At which pressure does the band gap of Se (P3_221) reach 0.82 eV, within 0.01 eV? Calculations with HSE06@PBE in GPAW are used to find out. Structure relaxation was done separately, with PBE+D3(BJ), ahead of the calculations reported here. The available settings are limited to 0, 0.5, 1 and 1.5 GPa.

The first run, at 0 GPa, gives 1.01 eV.

Run one used an extreme setting, and its value was too high. That leaves settings on one side only, and 1 GPa comes next, giving 0.87 eV.

Drawing a straight line through the last two results puts the target near 1.36 GPa. We run the nearest available setting, 1.5 GPa, and get 0.82 eV.

That falls within tolerance, which finishes the search in three runs.